**Crystals of three elements: selection by minimum direct gap**

Which of 13 crystals of three elements has a minimum direct gap of 2.0 eV, within 0.2 eV? To answer this, the minimum direct gap is computed with GLLB-SC, using GPAW, for one candidate at a time. Structural relaxation was done separately, with PBEsol, before the properties were calculated. The mean atomic mass of each candidate is already known and is listed in the table below.

\begin{tabular}{lrr}
\hline
candidate & structure & mean atomic mass (u) \\
\hline
CsCaBr3 & cubic perovskite & 82.5 \\
LiNO3 & R-3c & 13.8 \\
YCuTe2 & P3m1 & 101.9 \\
CsCaH3 & cubic perovskite & 35.2 \\
Cs2SnCl6 & Fm-3m & 66.4 \\
HfSi5N8 & Pm & 30.8 \\
ScGaO3 & R-3 & 32.5 \\
KHF2 & I4/mcm & 19.5 \\
GeSn3O8 & Pmmm & 46.4 \\
Al2InN3 & I-4m2 & 35.1 \\
Al3GaO6 & R-3 & 24.7 \\
BaMg2Sb2 & P-3m1 & 85.9 \\
SrCaO2 & P-6m2 & 39.9 \\
\hline
\end{tabular}

For crystals of three elements, earlier results show a general trend: where the mean atomic mass is higher, the minimum direct gap is mostly smaller. This trend guides the choice.

Starting with Al2InN3, the search obtains a minimum direct gap of 3.1 eV. Since the result is above the target, a crystal with a higher mean atomic mass is chosen next. This is GeSn3O8, whose mean atomic mass is 46.4 u, and its result is 2.7 eV. A straight line through the last two results places the target at a mean atomic mass of about 66.2 u. Of the remaining candidates, Cs2SnCl6 comes nearest, with 66.4 u, and it gives 5.0 eV. The result for Cs2SnCl6 moved away from the target, against the rule of thumb, so the mean atomic mass is not the only factor that matters. The search continues. Because the last result is too high, the search moves to a crystal with a higher mean atomic mass, namely BaMg2Sb2 (85.9 u). The result is 2.6 eV. This is too high, so the next candidate should have a higher mean atomic mass: YCuTe2, with 101.9 u. It gives 1.9 eV. Since this result is within the tolerance of the target value, the search among the candidates is complete.